Candidate by candidate, PET-MAD-S 1.6 calculations in UPET test 15 crystals of space group R3m for a transverse speed of sound within 0.100 km/s of 2.408 km/s. The table below shows the mean nearest-neighbour distance of every candidate, taken from earlier calculations.

| candidate | mean nearest-neighbour distance (Å) |
|---|---|
| MgSnN2 | 2.045 |
| NaLiBrCl | 2.710 |
| Hg5Te3Se2 | 2.748 |
| HfZnP2 | 2.426 |
| B4SbAs2P | 2.052 |
| AlInP2 | 2.412 |
| Si4Ge4SnC | 2.323 |
| AlCuSeS | 2.266 |
| NbAuGeC | 2.205 |
| HfVCN | 2.150 |
| Al2SbAs | 2.524 |
| NbSi4C5 | 1.911 |
| VMoC2 | 1.974 |
| Zn4CdSeS4 | 2.364 |
| TiTa2NbN4 | 2.148 |

Earlier data on crystals of space group R3m suggest that the mean nearest-neighbour distance and the transverse speed of sound move apart: a larger mean nearest-neighbour distance mostly comes with a lower transverse speed of sound. The choice of candidates follows this.

For Al2SbAs, the first candidate, the calculation returns 2.834 km/s.

That is too high, so we pick a crystal with a larger mean nearest-neighbour distance: NaLiBrCl, with 2.710 Å. It gives 2.332 km/s.

This crystal fits the target, and the search finishes after two runs.